Using RPBE in SIESTA 5.4.2, we calculate the maximum zone-centre phonon frequency without LO shift of 11 crystals of space group P3m1 one at a time until one reaches 1028.19 cm⁻¹, within 30.00 cm⁻¹. The volume per atom of every candidate is already known from earlier calculations and is collected below.

```
candidate,volume per atom (Å³)
In2SbP,32.703
CdGeN2,14.768
B2PN,9.005
Al3SbAs2,26.523
CdPbTeSe,41.120
TiWC,12.834
MgZnO2,12.783
CdHgSeS,30.081
AlBN2,8.428
Al2PN,15.558
Ga3SbAs2,27.324
```

For crystals of space group P3m1, earlier results indicate that the maximum zone-centre phonon frequency without LO shift is mostly lower where the volume per atom is larger. This relation helps in choosing which candidate to try.

Starting with Al3SbAs2, we obtain a maximum zone-centre phonon frequency without LO shift of 354.36 cm⁻¹. That falls short of the target, which points to a smaller volume per atom. The next candidate is AlBN2 (8.428 Å³), and it yields 1008.14 cm⁻¹. That crystal meets the target within the tolerance, so the search concludes here, having taken two runs.